# A target elastic constant C13 among crystals of space group I4_1/amd that contain oxygen

The target is an elastic constant C13 of 149.83 GPa, with a tolerance of 4.00 GPa, and the candidates are 10 crystals of space group I4_1/amd that contain oxygen. Their elastic constant C13 is calculated one by one with MACE-MPA-0 in MACE.

The following table collects the volume per atom of every candidate, taken from earlier calculations.

| candidate | volume per atom (Å³) |
|---|---|
| MgWO4 | 13.374 |
| ScSbO4 | 13.414 |
| MgMoO4 | 13.092 |
| LuTaO4 | 14.357 |
| SrCrO4 | 16.161 |
| ZrO2 | 14.993 |
| MnZnO2 | 10.952 |
| NaReO4 | 17.532 |
| HfSiO4 | 11.003 |
| BaLi2O2 | 16.281 |

Among crystals of space group I4_1/amd that contain oxygen, earlier results show that those with a larger volume per atom mostly have a lower elastic constant C13. This trend guided the choice of candidates.

The search begins with ScSbO4, for which the calculation gives 106.91 GPa. With the result too low, MnZnO2 is chosen next for its smaller volume per atom of 10.952 Å³. It gives 147.52 GPa. This crystal therefore meets the target of 149.83 GPa, and no further candidates need to be examined.